### A search for a target electron affinity of ZrHfS4 (single layer) by adjusting the biaxial strain in its plane

Calculations with PW91 in SIESTA are used to find the biaxial strain in its plane at which ZrHfS4 (single layer) has an electron affinity of 5.35 eV, to within 0.01 eV. Before these calculations, the structures were relaxed with a different method, r2SCAN. The choice is limited to -3, -1.5, 0, +1.5 and +3 %, because runs were possible only at these settings.

The first run, at 0 %, gives 5.29 eV.

Too low so far, and with only one run the direction is not known. A second run at -1.5 % gives 5.35 eV. This is within the tolerance, so the search ended after two runs.